Calculations with MACE-MPA-0 in MACE are used to determine the biaxial strain in the (110) plane at which Ba2TiSnO6 (P4/mmm) reaches a density of 6.61 g/cm³, allowing a deviation of 0.02 g/cm³. Calculations are available only at -2, -1, 0, +1 and +2 %, so the answer can be given only in terms of these settings.

Starting at 0 %, the first run returns 6.45 g/cm³. It is established that stretching a crystal usually lowers its density. As the value found up to this point is too low, the search continued at -1 %, where the calculation gave 6.53 g/cm³. A linear estimate from the two latest runs gives about -2.0 % for the target, and the nearest available setting, -2 %, produces 6.61 g/cm³. With this value inside the tolerance, the search is complete, having taken three runs in total.